A crystal is sought among 10 crystals that contain silicon whose minimum direct gap lies within 0.200 eV of 2.673 eV. The candidates are calculated in turn with PBE0, run in VASP. The crystal structures were relaxed beforehand with PBE.

The following table gives the known mean atomic mass of every candidate.

```
candidate,structure,mean atomic mass (u)
HfSiC2,P6_3mc,58
TiSi3O8,P-4,22
Si3Ge,P-4m2,39
Si3N4,Fd-3m,20
TiSiC2,P6_3mc,25
Si2Ge3Sn,I-4m2,65
SiPbO4,P2_1,50
Si3Ge3N8,P-6,30
ZrSiC2,P6_3mc,36
Si3N4,P6_3/m,20
```

For crystals that contain silicon, earlier results suggest that a higher mean atomic mass usually comes with a smaller minimum direct gap, so the choice follows that trend.

We start with TiSi3O8, which gives 6.924 eV.

The last value is too high. Choosing a higher mean atomic mass leads to HfSiC2, with a mean atomic mass of 58 u, which gives 2.549 eV.

This crystal is the one sought, and the search ends.